### Finding the biaxial strain in the (001) plane that gives BaO (rock salt) a chosen density

We want to find the biaxial strain in the (001) plane at which BaO (rock salt) has a density of 5.873 g/cm³, give or take 0.020 g/cm³. To find it, we run r2SCAN calculations in the unnamed plane-wave code. The available settings are limited to -2.4, -1.2, 0, +1.2 and +2.4 %.

At 0 %, the first calculation yields 5.977 g/cm³.

Our current value is too high, and stretching a crystal usually lowers its density. The search therefore moves to +1.2 %, which gives 5.885 g/cm³. The result falls within the tolerance, so the search is finished after two runs.